## Which biaxial strain in the (001) plane gives HfNi2Si2 (I4/mmm) the wanted density

I looked for the biaxial strain in the (001) plane that brings the density of HfNi2Si2 (I4/mmm) to 8.670 g/cm³, within 0.010 g/cm³, using PBEsol in the unnamed plane-wave code and trying one setting after another. Runs are possible only at -1, 0, +1 and +2 %, so that is the set of settings to choose from.

At -1 %, the first calculation came out at 8.916 g/cm³. The value so far was too high, and since stretching a crystal usually lowers its density, the next setting had to lie on the side that corrects this. I chose 0 %, which gave 8.833 g/cm³. The last two runs, joined by a straight line, point to about +2.0 %. I ran the nearest setting available, +2 %, which came out at 8.671 g/cm³. Since this lies within the tolerance, the search was complete after three runs.